This protocol describes a search for the biaxial strain in the (0001) plane at which the density of GaN (wurtzite) equals 5.98 g/cm³ within 0.01 g/cm³. All runs use Tersoff in LAMMPS 22 Jul 2025. In this protocol, the allowed settings are fixed to -1.6, -0.8, 0, +0.8 and +1.6 %. Intermediate settings cannot be run.

At 0 %, the first calculation gives 6.11 g/cm³. Known from physics: stretching a crystal usually lowers its density. With the current value too high, the search moves to +0.8 % and obtains 6.04 g/cm³. A straight line through the two latest points gives about +1.49 %. We run the nearest available setting, +1.6 %, and get 5.98 g/cm³. Since this value is within the tolerance, we stop here, after three runs.